## Mean nearest-neighbour distance of crystals of four elements: search for a target value

Which of 15 crystals of four elements has a mean nearest-neighbour distance of 2.951 Å, within 0.040 Å? Candidates were calculated one at a time with PBE in the unnamed plane-wave code.

The candidates, with their mean atomic mass as already known:

```
candidate	mean atomic mass (u)
CsKSn4Cl10 (I422)	63
SrTi2PbO6 (Pmm2)	49
SnPbSeS (R3m)	109
Cd2Pb3Te3Se2 (Cm)	139
Si3Ge2SnN8 (Pm)	33
GaIn2As2P (Imm2)	80
Ta2WSi3C6 (P3m1)	59
Zn4CdSe2S3 (Cm)	63
Sc6Al3GaN10 (Amm2)	28
NiPtIr3Si5 (P4mm)	97
La2Al3BiO9 (P-3m1)	47
Ba2H3NO6 (P-62m)	32
Li2NbVO6 (R3)	25
NaSr2Ta3O10 (P4/mmm)	56
YAl4GaN6 (C2)	29
```

Earlier results for crystals of four elements showed that those with a higher mean atomic mass mostly had a larger mean nearest-neighbour distance. This guided the choice of candidates.

First, Ta2WSi3C6 was calculated: 1.967 Å.

Since the value fell short of the target, SnPbSeS, with its higher mean atomic mass of 109 u, was taken next, giving 2.953 Å.

Its result matched 2.951 Å within the tolerance, which made it the crystal looked for.